# Target minimum direct gap for In2Ge2O7 (C2/m): search over pressure

Calculations with PBE in VASP 6.6.1 are used to determine the pressure at which the minimum direct gap of In2Ge2O7 (C2/m) equals 1.85 eV, within 0.04 eV. Calculations are available only at the following settings: 0, 3, 6 and 12 GPa.

The first run, at 12 GPa, gives 2.33 eV. The first run used the extreme setting at one end of the available range, and its value was already too high. Only settings on one side of it could therefore bring the value down, and the next run used 3 GPa, which gave 1.92 eV. The last change moved toward the target but fell short, so the next run is at 0 GPa, further in the same direction. It gives 1.74 eV. Neither 0 GPa nor 3 GPa gives a result within the tolerance of the target value, although the target of 1.85 eV lies between their results and no setting lies between them. The best available result is 1.92 eV, at 3 GPa. By linear interpolation, the target would be reached near 1.8 GPa.